The question is which strain along [001] under uniaxial stress brings the mean nearest-neighbour distance of TaNbC2 (C2/m) to 2.210 Å, within 0.001 Å. It is answered with PBEsol in GPAW. Values are available at -1.6, -0.8, 0, +0.8 and +1.6 %. Other settings have no entries.

Run 1 is at 0 %. The result is 2.216 Å. So far the result is too high. We know that stretching a crystal usually moves its atoms apart. This points to -1.6 %, which gives 2.205 Å. A linear estimate places the target at about -0.87 %. So the next run is at -0.8 %, which gives 2.212 Å. The search ends without a match. The target, 2.210 Å, falls between the results for -1.6 % and -0.8 %. These are neighbouring settings, but neither is close enough. -0.8 % comes closest, at 2.212 Å. Linear interpolation puts the target near -1.03 %.